The task is to find the biaxial strain in the (0001) plane at which Al2GaInO6 (P-3m1) has a mean nearest-neighbour distance of 1.927 Å. A result within 0.001 Å counts. We use MACE-MPA-0 in MACE. The answer must come from the settings we can actually run. Those are -0.8, 0, +0.8 and +1.6 %, and only those.

Run one, at 0 %, gives 1.931 Å.

Physics tells us that stretching a crystal usually moves its atoms apart. The value is too high, so we step to −0.8 %. The result is 1.927 Å. That is within the tolerance, so the search ends.